The 10 candidates are crystals that contain germanium, and the aim is a volume per atom of 25.475 Å³ within 0.600 Å³. Calculations use LDA in VASP, one candidate per run. Each candidate's mean atomic mass is known from the start. The values are as follows.

```
candidate	mean atomic mass (u)
TaSiGe (Cm)	93.9
SiGe3Pb2 (P3m1)	110.1
GeSn4C (Imm2)	93.2
Zn4SiGe3N8 (P1)	38.7
HfTiGe2 (Amm2)	92.9
SiGePb2O6 (Cm)	61.1
Zn2GeSe2S2 (Fmm2)	60.8
GeFe2O4 (spinel)	35.5
GeSn2C (R3m)	80.5
GeTe (R3m)	100.1
```

Among crystals that contain germanium, a higher mean atomic mass has mostly gone with a larger volume per atom in earlier results. The choice is guided by this. First candidate: TaSiGe. Result: 14.926 Å³. The result is too low, so a crystal with a higher mean atomic mass is taken next: SiGe3Pb2, with 110.1 u. It gives 27.645 Å³. A straight line through the last two points meets the target at a mean atomic mass of about 107.3 u. GeTe is taken as nearest, at 100.1 u, and gives 25.757 Å³. The crystal sought has been found.